The question addressed here is which pressure brings the density of AgAuPd6Sn4 (P-3m1) to 10.902 g/cm³, to within 0.030 g/cm³, and it is answered by a series of PBE calculations with CP2K 2026.2. Within the present set of calculations, the setting can take only the values 0, 1.5, 3 and 6 GPa, and values in between are not accessible.

At 0 GPa, the starting point of the search, the result is 10.770 g/cm³. As the current result is too low and pressure raises the density, the search continues on the side this indicates, with 1.5 GPa. That run gives 10.907 g/cm³. This lies within the tolerance around the target of 10.902 g/cm³, so the search ends here after two runs.